### RhW (Pmma): setting the density of states near the Fermi level by thickness of a film with (100) faces

Our goal here: a density of states near the Fermi level of 0.80 states/eV per atom for RhW (Pmma), within 0.01 states/eV per atom, by choosing the right thickness of a film with (100) faces. All runs are done with r2SCAN in VASP. Calculations are limited to this set: 6.6, 8.8, 11 and 13.2 Å.

At 11 Å, our first calculation gives 0.77 states/eV per atom. Too low so far. To see which way the value moves, we try 13.2 Å and get 0.71 states/eV per atom. That step went in the wrong direction. Going to the other side, at 6.6 Å, we get 0.94 states/eV per atom. The target lies between the results at 6.6 Å and 11 Å, so we try 8.8 Å, which lies in between. It gives 0.80 states/eV per atom. That falls within the tolerance, so the search is finished.

The table below lists every run described above, in the order in which it was made.

\begin{tabular}{lr}
\hline
thickness (Å) & DOS within 0.2 eV of the Fermi level (states/eV per atom) \\
\hline
11 & 0.77 \\
13.2 & 0.71 \\
6.6 & 0.94 \\
8.8 & 0.80 \\
\hline
\end{tabular}